**Search over pressure for a chosen lattice parameter c in ZnCdH2F2 (Cmmm)**

At which pressure does the lattice parameter c of ZnCdH2F2 (Cmmm) come to 3.044 Å, within 0.010 Å? Calculations with optB88-vdW in SIESTA 5.4.2 are used to answer this. Calculations are available only at the following settings: 0, 5, 10 and 15 GPa.

The first setting tried is 0 GPa, and the value there is 3.314 Å.

The next run uses 10 GPa and gives 3.109 Å. This choice follows from the value so far being too high, since pressure usually shortens the lattice parameters.

A straight line through the last two runs reaches the target at about 13.2 GPa. The nearest available setting is 15 GPa, which gives 3.044 Å.

The result agrees with the target of 3.044 Å within the tolerance, so the search stops here.